At which pressure does the band gap of CaClF (P4/nmm) reach 8.686 eV, within 0.040 eV? We answer this with G0W0@PBE calculations in ABINIT. Structure relaxation was done separately, with PBEsol, before these runs. The choice of settings is limited to 0, 2.5, 5 and 10 GPa.

A first run at 0 GPa returns 9.036 eV. The first result, taken at an end of the range, was too high. This leaves only one direction open. Running with 2.5 GPa gives 8.908 eV. A straight line through the last two runs reaches the target at about 6.8 GPa. The nearest available setting is 5 GPa, which gives 8.798 eV. Still on the same side of the target, we go on to 10 GPa. This gives 8.601 eV. Both neighbouring settings, 5 GPa and 10 GPa, miss the tolerance, although the target of 8.686 eV lies between their results. The search therefore reports 10 GPa as the closest, with 8.601 eV. Interpolating linearly between the two results gives an estimate of about 7.8 GPa.